Among 9 gold-doped crystals, one with a substitution energy of 0.56 eV to within 0.08 eV was sought. Candidates were calculated one at a time with PET-MAD-S 1.6 in UPET.

The distance to the site's neighbours of each candidate, known from earlier calculations, is listed in the following table.

```
candidate    crystal structure                                                               defect  mean distance to neighbours (Å)
Mg2Zn4Te3S3                 Cm                                           Au-doped, cell of 36 atoms                           2.6896
Ge2SnTe2Se                  Cm                                           Au-doped, cell of 24 atoms                           3.0490
Cd                         hcp                                           Au-doped, cell of 36 atoms                           3.0935
ZnAgPt2                 P4/mmm                                           Au-doped, cell of 32 atoms                           2.8711
MoP2                    Cmc2_1                                           Au-doped, cell of 36 atoms                           2.6227
Pd2Si                   I4/mmm  Au-doped, +1.5% biaxial strain in the (001) plane, cell of 24 atoms                           2.7278
Li4In2CdPd                 R3m                                           Au-doped, cell of 32 atoms                           2.9956
Pt2MoSi3                Pmc2_1                                           Au-doped, cell of 24 atoms                           2.5388
CuPd                 CsCl type                                           Au-doped, cell of 32 atoms                           2.6062
```

In earlier results for gold-doped crystals, a larger distance to the site's neighbours usually came with a lower substitution energy. Candidates were selected with this in mind. To begin, Au-doped Cd is taken, giving a substitution energy of −0.41 eV. Since the value falls short, a candidate with a smaller distance to the site's neighbours comes next. That is Au-doped ZnAgPt2 (2.8711 Å), which gives 0.08 eV. A linear estimate from the last two results places the target near a distance to the site's neighbours of 2.6532 Å, so Au-doped MoP2, at 2.6227 Å the closest among those left, is calculated next. It yields 3.32 eV. As the value is above the target, Au-doped Pd2Si is chosen next for its larger distance to the site's neighbours of 2.7278 Å, and it gives 1.23 eV. No crystal meeting the criterion was found. Taken together, the computed results and the search rule place the required distance to the site's neighbours between 2.7278 Å and 2.8711 Å, and none of the candidates not yet computed lies in this window. The nearest value obtained was 0.08 eV, for Au-doped ZnAgPt2.